The target is a minimum direct gap of 0.225 eV for Pb4SeS3 (Pm-3m), within 0.009 eV. The setting to vary is biaxial strain in the (001) plane. Each run uses PBEsol in FLEUR. Before these calculations, the structures were relaxed. The method for that step was PBE. The settings at which a calculation may be performed are restricted to -1.2, 0, +1.2 and +2.4 %.

The first result is 0.317 eV. It comes from the run at 0 %. The value is above the target. The direction is not yet known. A second run at -1.2 % gives 0.228 eV. This is within the tolerance. The search ends here.